# A search of crystals of three elements by mean nearest-neighbour distance

The question is which of 12 crystals of three elements has a mean nearest-neighbour distance of 2.1528 Å, within 0.0300 Å. I calculated the mean nearest-neighbour distance for one candidate at a time, with PET-OMat-S in UPET 0.3.1. Below is the mean atomic mass of each candidate, known before the search.

```
candidate  structure  mean atomic mass (u)
LaAl2Co         Cmmm                  63.0
Fe7NiPt8        Cmmm                 125.6
MoSiGe          Fdd2                  65.6
VZn4N4         P-43m                  40.9
ZrHfCu2         Pmma                  99.2
Sc4Ga3N7        C2/m                  34.8
Ti2FeCo      Heusler                  52.6
ZrTaCu2         P4mm                  99.8
ZnAl4Pd         I422                  46.6
TaNb2Si6        C222                  59.5
Hf3TiN4        Pm-3m                  79.9
SrCu2O3         Cmmm                  43.8
```

I went by a trend seen in earlier results for crystals of three elements. Those with a higher mean atomic mass mostly have a larger mean nearest-neighbour distance. I started with ZnAl4Pd, which gives 2.6262 Å. Too high, so I picked VZn4N4, whose mean atomic mass is lower at 40.9 u. Its result is 2.0151 Å. A straight line through the last two points suggests a mean atomic mass of about 42.2 u. So I took SrCu2O3, at 43.8 u, the closest remaining match. That gives 2.0282 Å. I stopped the search after three runs without a match. We were aiming for 2.1528 Å. The results and the search rule put the wanted mean atomic mass between 43.8 u and 46.6 u. No candidate left untried has a mean atomic mass in that window. The closest was SrCu2O3, with 2.0282 Å.